The aim here is to find the biaxial strain in the (001) plane at which Ba8Sb4H2O (I4/mmm) has a density of 5.24 g/cm³, to within 0.02 g/cm³, using PET-OMat-S in UPET. The calculations are limited to a fixed set of settings, namely -2.4, -1.2, 0, +1.2 and +2.4 %.

The first run, at 0 %, gives 5.05 g/cm³. So far the value is too low. Since stretching a crystal usually lowers its density, the next run moves to the side that this points to, with -2.4 %, and gives 5.23 g/cm³. With the result inside the tolerance around the target of 5.24 g/cm³, the search is complete.